Among 16 crystals that contain rubidium, one with a band gap of 4.750 eV (tolerance 0.300 eV) is sought. Candidates are calculated one by one using GLLB-SC in GPAW 26.7.0. Prior to these calculations, all structures had been relaxed with PBE. The table below gives the mean atomic mass of every candidate, known in advance.

```
candidate             mean atomic mass (u)
RbClO3 (R3m)                          33.8
RbAu3Se2 (P-3m1)                     139.1
RbBe2BO3F2 (R32)                      22.3
Rb2TeBr6 (Fm-3m)                      86.4
RbYS2 (R-3m)                          59.6
CsRbSnBr2Cl4 (I-4m2)                  71.0
Rb2S3 (Cmc2_1)                        53.4
RbAlSiO4 (P6_3)                       29.2
Rb2Sn2O3 (R-3m)                       65.2
Rb2SnF6 (P-3)                         44.8
Cs2RbYCl6 (Fm-3m)                     65.3
CsRbSc2Se4 (C2/m)                     78.0
RbF (rock salt)                       52.2
CsRbPtCl6 (F-43m)                     69.6
Rb2PtBr6 (Fm-3m)                      93.9
Rb2SnBr6 (Fm-3m)                      85.5
```

Earlier results for crystals that contain rubidium show that those with a higher mean atomic mass mostly have a smaller band gap. This guides the choice of candidates. Run 1: Rb2PtBr6, 2.384 eV. This is too low, so a crystal with a lower mean atomic mass is next: CsRbSnBr2Cl4, with 71.0 u. It gives 3.979 eV. Fitting a straight line to the last two results gives a mean atomic mass near 59.9 u. RbYS2, with 59.6 u, is closest among those left and returns 4.605 eV. RbYS2 gives 4.605 eV, which is within tolerance. The search is complete after three runs.